Worked solution: a target minimum direct gap among crystals of space group Cm

Problem: which of 12 crystals of space group Cm has a minimum direct gap of 0.64 eV, within 0.05 eV? I calculate the minimum direct gap with PBE+D3 in SIESTA, one candidate at a time. I did not relax the structures again, as this had been done beforehand with PBE.

The table lists the mean atomic mass, which I already have for all candidates.

| candidate | mean atomic mass (u) |
|---|---|
| AlGaInAs3 | 72.72 |
| AlGa3S6 | 42.85 |
| AlGaIn2O6 | 42.23 |
| Ga3As2P | 65.00 |
| AlGaIn2S6 | 51.87 |
| AlGaIn2Se6 | 80.02 |
| Al2AsP | 39.96 |
| Zn3Te2S | 80.57 |
| ZnCdHgS3 | 79.09 |
| Al3GaIn2N6 | 38.70 |
| MgZn5O6 | 37.27 |
| Al4AsP3 | 34.47 |

In earlier results for crystals of space group Cm, the minimum direct gap is mostly smaller when the mean atomic mass is higher. This tells me which candidate to try.

I start with AlGaIn2O6, whose minimum direct gap comes out as 1.43 eV. To bring the value down I need a higher mean atomic mass, so I calculate AlGaInAs3 (72.72 u) and find 0.44 eV. I draw a straight line through the last two results. It meets the target at a mean atomic mass near 66.56 u, so I take Ga3As2P, with 65.00 u, and get 0.62 eV. That matches the target of 0.64 eV within the tolerance, so I stop here.